### Finding the biaxial strain in the (001) plane that gives Ni5S8 (C2/m) a chosen mean nearest-neighbour distance

The task: find the biaxial strain in the (001) plane at which Ni5S8 (C2/m) has a mean nearest-neighbour distance of 2.272 Å, within 0.001 Å. We calculate with MACE-MPA-0 in MACE 0.3.16. Here the calculation accepts only a few settings, namely -2, -1, 0, +1 and +2 %.

The first run, at +2 %, gives 2.275 Å. The value so far is too high. Since stretching a crystal usually moves its atoms apart, we move to 0 %, which gives 2.269 Å.

If we draw a straight line through the last two results, it hits the target near +1.0 %. At +1 %, the nearest setting, we obtain 2.272 Å. This is within the tolerance, so the search stops here.